Our aim was to locate the thickness of a hydrogen-capped film with (10-10) faces at which SiC (wurtzite) has a band gap of 2.433 eV, allowing a deviation of 0.040 eV, and we did this through a series of PBEsol calculations in GPAW. The calculations could only be carried out at 5.3, 8, 10.7 and 13.3 Å, so the answer has to be read from these settings.

The search opened with a run at 8 Å, which gave 2.812 eV.

The result lay too high. To learn which way to move, we ran a second calculation at 13.3 Å, giving 2.453 eV. The run at 13.3 Å gave 2.453 eV, which satisfies the target of 2.433 eV. In total the search took two runs.